# Which of the crystals of three elements has the required Debye temperature?

Which of 13 crystals of three elements has a Debye temperature of 148.0 K, to within 30.0 K? The Debye temperature is calculated with LDA in VASP 6.6.1, one candidate at a time.

For each candidate the mean nearest-neighbour distance has been calculated before, and the values are listed in the table.

| candidate | structure | mean nearest-neighbour distance (Å) |
|---|---|---|
| Pb2SeS | R-3m | 2.9564 |
| InAlN2 | Pmn2_1 | 1.9354 |
| BaPbO3 | cubic perovskite | 2.3026 |
| ScTiN2 | P4/mmm | 2.1463 |
| SnSiO4 | I4_1md | 1.8026 |
| B2PN | R3m | 1.6733 |
| NaCoO2 | R-3m | 1.9981 |
| InPt2As | Pmn2_1 | 2.5579 |
| GaAgTe2 | I-42d | 2.6384 |
| LiBS2 | P3m1 | 1.9464 |
| AgAuS | Cmcm | 2.3822 |
| NaTlF4 | R-3m | 2.2038 |
| ScIn3O6 | R3 | 2.0861 |

In earlier results for crystals of three elements, those with a larger mean nearest-neighbour distance have mostly had a lower Debye temperature, so we choose candidates with this in mind.

We begin with SnSiO4, and its Debye temperature is found to be 649.9 K. The result is above the target. The next candidate should have a larger mean nearest-neighbour distance, and AgAuS, at 2.3822 Å, gives 150.5 K. This is the crystal we were looking for, so the search ends here.